Among 11 crystals of space group C2/m, a crystal with a transverse speed of sound of 3.668 km/s within 0.090 km/s is sought. The candidates are calculated one after another with PET-OMAD-S in UPET.

Values of the mean nearest-neighbour distance are available from earlier calculations for all candidates and are collected in the table below.

```
candidate   mean nearest-neighbour distance (Å)
Cd2PdPt                                  2.7845
Hf6Al2CN                                 2.3635
HfMo3N4                                  2.1641
Y2Si2O7                                  1.7457
La4AlAgSn2                               3.0466
GeSn4PbSe6                               2.9027
MoP2                                     2.3804
Ta2NbW2C5                                2.1682
Mg3Sb2                                   2.8714
Hf4CN3                                   2.2473
Al2O3                                    1.7930
```

Earlier results for crystals of space group C2/m show that those with a larger mean nearest-neighbour distance mostly have a lower transverse speed of sound. This trend was used to guide the choice of candidates.

The search is begun with Al2O3, giving 5.360 km/s. The result lies above the target. Accordingly, MoP2, whose mean nearest-neighbour distance of 2.3804 Å is larger, is calculated next and gives 4.157 km/s. To lower the result, a crystal with a larger mean nearest-neighbour distance is selected: Cd2PdPt (2.7845 Å). Its calculation yields 1.874 km/s. No further crystal was identified. From the results obtained so far and the rule used to guide the search, the desired crystal is expected to have a mean nearest-neighbour distance between 2.3804 Å and 2.7845 Å, yet none of the remaining candidates falls in this interval. The closest value was found for MoP2, at 4.157 km/s.